For YSc2InN4 (R-3m), the strain along [0001] under uniaxial stress was sought at which the volume per atom equals 12.173 Å³ to within 0.010 Å³, using Quantum ESPRESSO with PBEsol. Calculations are available only at -3.6, -2.4, -1.2 and 0 %.

The first run, at 0 %, gave 12.259 Å³. It is known that stretching a crystal usually gives it more volume. Because the current value is too high, -2.4 % was chosen next, and it yielded 12.092 Å³. Joining the last two results by a straight line puts the target at roughly -1.2 %. At -1.2 %, the nearest available setting, the result was 12.174 Å³. The required value of 12.173 Å³ is reproduced within the tolerance. No further settings were tried.

For reference, the runs described above are tabulated below in order of execution.

\begin{tabular}{lr}
\hline
strain (\%) & volume per atom (Å³) \\
\hline
0 & 12.259 \\
-2.4 & 12.092 \\
-1.2 & 12.174 \\
\hline
\end{tabular}